To find the share of O replaced by S that gives LuYO3 (R32) a lattice parameter a of 5.73 Å (within 0.05 Å), I ran MACE 0.3.16 with MACE-MPA-0 at several settings. We can only run it at 0, 50, 83.3 and 100 %.

At 50 %, the result was 6.29 Å. That was above the target, and one run can't show the direction. A second run at 100 % gave 6.79 Å.

Wrong direction. I went to the other side, to 0 %, and got 5.72 Å. This lies within the tolerance of the target. The search took three runs. Between the runs, an interpolation puts exactly 5.73 Å near 0.9 %.